### Finding the biaxial strain in the (10-10) plane at which MoSiC2 (P3m1) has a given mean nearest-neighbour distance

The task is to find the biaxial strain in the (10-10) plane at which MoSiC2 (P3m1) has a mean nearest-neighbour distance of 1.9368 Å. A deviation of 0.0010 Å is allowed. Each run is a calculation with r2SCAN+SOC, done in the unnamed plane-wave code. Calculations are available only at 0, +1, +2 and +3 %.

At +2 %, the first calculation gives 1.9430 Å.

The value so far is too high. We know that stretching a crystal usually moves its atoms apart. So the next setting is +1 %, on the side this points to. It gives 1.9363 Å.

The target of 1.9368 Å is reached within the tolerance. The search ends after two runs.

The exact target of 1.9368 Å would lie at about +1.07 %, by interpolation between the runs.